Using HSE06 in VASP 6.6.1, we calculate the band gap of 15 crystals that contain germanium one at a time until we find one that reaches 0.526 eV within 0.080 eV. The geometries entering these calculations come from a prior relaxation with r2SCAN+rVV10. For each candidate the mean atomic mass is already known, as the following table shows.

| candidate | mean atomic mass (u) |
|---|---|
| GeTeSe (P-3m1) | 93 |
| GeO (P4/nmm) | 44 |
| CuAgGe4N6 (Amm2) | 45 |
| GeSnO2 (I4mm) | 56 |
| InGeTe3 (P-31m) | 114 |
| Ge3SnO6 (R3) | 43 |
| Mg2ZnGe3O6 (Pm) | 36 |
| Sc2Ge2Se5 (P-3m1) | 70 |
| TiGeO3 (R-3) | 34 |
| GeAs4Te6S (P-3m1) | 97 |
| GaGe2SbTe5 (R3m) | 108 |
| GeSnSe2 (Pmc2_1) | 87 |
| ZnGeSe (P3m1) | 72 |
| ScInGe2Te5 (P3m1) | 105 |
| Ge2Sb4Te7Se (Pm) | 115 |

Our choice is guided by earlier results for crystals that contain germanium, in which a higher mean atomic mass mostly went along with a smaller band gap.

1. Our first choice is ScInGe2Te5, for which we obtain 0.327 eV.
2. To raise the result, a candidate with a lower mean atomic mass is selected: GeAs4Te6S (97 u), giving 0.491 eV.

This crystal thus meets the target of 0.526 eV within the tolerance, and the search is complete after two runs.